Among 12 crystals of 5 elements, we look for a formation energy of −1.541 eV/atom, allowing 0.080 eV/atom. Candidates are calculated one after another with PBEsol in VASP 6.6.1.

For each candidate, the volume per atom is already known from earlier calculations:

| candidate | volume per atom (Å³) |
|---|---|
| Sc2AlGaS5O (Cm) | 18.18 |
| Al5CoCuIrRu2 (Pm) | 12.82 |
| Sn7PbTe4Se2S2 (P1) | 28.14 |
| BaSrZrSnO6 (Pmmm) | 14.08 |
| Mg2Zn2SiSnO8 (C2/m) | 10.81 |
| Cu4Hg2GeSnTe8 (Amm2) | 28.80 |
| Al4GaIn3As2P6 (Pm) | 22.79 |
| Mg2ZnHgTe3Se (Pm) | 30.59 |
| YSc4AlInN7 (Cm) | 11.47 |
| CuAgHgSnSe4 (Ama2) | 25.73 |
| Sr2Ti2Sb2OF2 (I4/mmm) | 19.19 |
| Li2H4BrClO2 (P2_1/m) | 11.49 |

Since earlier results for crystals of 5 elements mostly pair a larger volume per atom with a higher formation energy, we choose candidates accordingly.

We start with Al4GaIn3As2P6, which gives −0.358 eV/atom. The result is above the target. Next is Al5CoCuIrRu2, with a smaller volume per atom of 12.82 Å³, giving −0.662 eV/atom. The value is above the target. The next candidate should have a smaller volume per atom. Mg2Zn2SiSnO8 has 10.81 Å³, and it gives −2.153 eV/atom. A linear estimate from the last two points suggests a volume per atom near 11.64 Å³. Of those left, Li2H4BrClO2, at 11.49 Å³, comes closest and yields −1.398 eV/atom. To bring the value down, the search moves to a smaller volume per atom and takes YSc4AlInN7 (11.47 Å³), which gives −1.549 eV/atom. This crystal is the one we were looking for, and the search ends here after five runs.